# Screening crystals that contain phosphorus for a target density

Goal: find one of 10 crystals that contain phosphorus with a density of 4.877 g/cm³, within 0.090 g/cm³. Candidates are calculated one by one with SevenNet-0 in SevenNet. For all candidates, the mean atomic mass is known in advance:

```
candidate         mean atomic mass (u)
Al2In3P5 (Imm2)                  55.33
K3Ag3P2 (Pmmm)                   62.86
AlGaSbP (R3m)                    62.36
Be3AsP (Pmm2)                    26.59
Fe4SbP (P4mm)                    62.69
In2AsP (P3m1)                    83.88
In3AsP2 (I-4m2)                  80.22
Mg3P2O8 (P2_1/c)                 20.22
Al3AsP2 (Imm2)                   36.30
Ca3PCl3 (Pm-3m)                  36.79
```

The search relies on a rule for crystals that contain phosphorus. From earlier results, those with a higher mean atomic mass mostly show a higher density.

We start with Mg3P2O8. It gives 2.649 g/cm³.

Below the target, so we move to a higher mean atomic mass. Al2In3P5 has 55.33 u and gives 3.841 g/cm³.

The result is below the target. Next is K3Ag3P2, whose mean atomic mass is higher, at 62.86 u. It gives 2.886 g/cm³.

Against the rule of thumb, K3Ag3P2 moved away from the target. Other factors than mean atomic mass matter too. We go on. Since the value is too low, we pick In2AsP, whose mean atomic mass is higher at 83.88 u. The result is 5.003 g/cm³.

A linear estimate from the last two results gives a mean atomic mass of about 82.63 u. The closest remaining candidate is In3AsP2, at 80.22 u. The result is 4.877 g/cm³.

The search is complete. This is the crystal it was looking for.